In this exercise, we look for the share of P replaced by As at which Cs2SiP2 (Ibam) has a lattice parameter a of 7.443 Å, to within 0.007 Å. The calculations use PBEsol in GPAW. Keep in mind that runs exist for 0, 25, 50, 75 and 100 % only.

Starting at 0 %, we obtain 7.400 Å. Our first run sat at the end of the range of settings, and its value came out too low. Only settings on one side remain, so we try 50 % next, which gives 7.485 Å.

Drawing a straight line through the last two results, we expect the target at about 25 %. We run at the closest available setting, 25 %, and get 7.441 Å. This lies within the tolerance of the target, so no further runs are needed.